At which share of In replaced by Al does the lattice parameter b of ScInN2 (Pmm2) come to 4.500 Å, within 0.010 Å? We answer this with SevenNet-l3i5 calculations in SevenNet. The settings we can compute are limited to 0, 33.3, 66.7 and 100 %.

We start at 100 %, which gives 4.396 Å. A first run at the outermost setting gave a value that was too low. The only way to go from there is toward the other end, so we tried 66.7 % next and got 4.498 Å. That falls within the tolerance, which finishes the search after two runs.